# Crystals of space group P3 that contain oxygen screened for a target minimum direct gap

Which of 10 crystals of space group P3 that contain oxygen has a minimum direct gap of 1.8 eV, to within 0.1 eV? Candidates are calculated one after another with PBE in Quantum ESPRESSO.

The following table lists the formation energy of the candidates, taken from previous calculations.

```json
[
  {"candidate": "TiSi2SnO8", "formation energy (eV/atom)": -2.4127},
  {"candidate": "K4NbSbO6", "formation energy (eV/atom)": -1.8170},
  {"candidate": "Si3SnO8", "formation energy (eV/atom)": -2.3999},
  {"candidate": "Si2GeSnO8", "formation energy (eV/atom)": -2.0574},
  {"candidate": "HfSi2SnO8", "formation energy (eV/atom)": -2.4531},
  {"candidate": "SiGe2SnO8", "formation energy (eV/atom)": -1.7471},
  {"candidate": "K4VSbO6", "formation energy (eV/atom)": -1.6949},
  {"candidate": "TiSi3O8", "formation energy (eV/atom)": -2.8423},
  {"candidate": "K4TaSbO6", "formation energy (eV/atom)": -1.8528},
  {"candidate": "Si3CO8", "formation energy (eV/atom)": -2.2439}
]
```

In earlier results for crystals of space group P3 that contain oxygen, those with a higher formation energy have, for the most part, a smaller minimum direct gap. The selection of candidates takes this into account.

1. Calculated first, TiSi3O8 gives a minimum direct gap of 4.3 eV.
2. With the value too high, K4TaSbO6 is chosen next for its higher formation energy of -1.8528 eV/atom. The calculation returns 3.1 eV.
3. That is too high, so the next candidate has a higher formation energy: K4VSbO6, at -1.6949 eV/atom. It gives 1.8 eV.

The deviation from the target is within the tolerance, which identifies this crystal as the one sought.